In this part I wanted to find out at which thickness of a film with (100) faces the mean nearest-neighbour distance of AlAgHg2S4 (I-42m) reaches 2.3235 Å, within 0.0020 Å. To answer this I ran calculations with PBEsol in the unnamed code. The settings available to me were 5.8, 8.6, 11.5 and 14.4 Å, and no others.

For a starting point I chose 8.6 Å. This gave 2.3142 Å. Since the result was too low and a single run did not show the direction, I ran a second calculation at 5.8 Å, which gave 2.2995 Å.

The change was in the wrong direction, so I switched to 14.4 Å on the opposite side and got 2.3320 Å. One of the runs at 8.6 Å and 14.4 Å was above the target and the other below, so I chose 11.5 Å between them and got 2.3238 Å. Since this lies within the tolerance, I took it as the final result and stopped.